Search for the share of Hg replaced by Be at which HgS (zinc blende) reaches a target lattice parameter a

Sought: the share of Hg replaced by Be at which HgS (zinc blende) has a lattice parameter a of 5.639 Å, within 0.050 Å. Calculated with PBEsol in VASP. The settings open to calculation are 0, 25, 75 and 100 %, and no others.

First run at 0 %: 5.889 Å. The result of the first run, made at an end of the range, is too high. Only settings on one side are left, and 25 % comes next, giving 5.609 Å.

That is close enough to the target, so the search stops here. Interpolation between the runs puts exactly 5.639 Å at about 22.3 %.